# Progress report: searching crystals of space group P3m1 that contain chlorine for a given maximum zone-centre phonon frequency without LO shift

Among 10 crystals of space group P3m1 that contain chlorine, I am looking for one with a maximum zone-centre phonon frequency without LO shift of 622.0 cm⁻¹, within 20.0 cm⁻¹. I calculate the maximum zone-centre phonon frequency without LO shift one candidate at a time with PET-OMat-S in UPET 0.3.1. For each candidate, the volume per atom from earlier calculations is listed below.

```
candidate   volume per atom (Å³)
Sr2SbCl                   40.623
Cd2SbCl                   34.932
Cu2NCl                    14.850
Ni2NCl                    13.375
CuAu2Br2Cl                21.744
Cd2PCl                    29.481
Cs3SbAsCl9                34.455
Cd2AsCl                   31.235
CoNiPCl                   15.611
LuCuNCl                   17.573
```

To choose the next candidate, I relied on earlier results for crystals of space group P3m1 that contain chlorine: in these, a larger volume per atom mostly comes with a lower maximum zone-centre phonon frequency without LO shift.

1. The first candidate is Cs3SbAsCl9, with a maximum zone-centre phonon frequency without LO shift of 307.1 cm⁻¹.
2. Since the result is too low, I moved to LuCuNCl, whose volume per atom is smaller at 17.573 Å³. The result is 618.3 cm⁻¹.

With this result, I have found the crystal I was looking for, after two runs.